The question addressed here is which biaxial strain in the (001) plane brings the volume per atom of CdAs2 (I4_122) to 24.7 Å³, to within 0.1 Å³, and it is answered by a series of PET-MAD-S 1.6 calculations with UPET 0.3.1. Within the present set of calculations, the setting can take only the values -3, -2, -1 and 0 %, and values in between are not accessible.

Starting at -1 %, we obtain 25.3 Å³. As the current result is too high and stretching a crystal usually gives it more volume, the search continues on the side this indicates, with -2 %. That run gives 24.9 Å³.

Since the previous step was in the right direction but too short, we proceed to -3 %, where the result is 24.6 Å³. With this value inside the tolerance, the search is complete after three runs. Interpolation between the results places the exact value of 24.7 Å³ at about -2.67 %.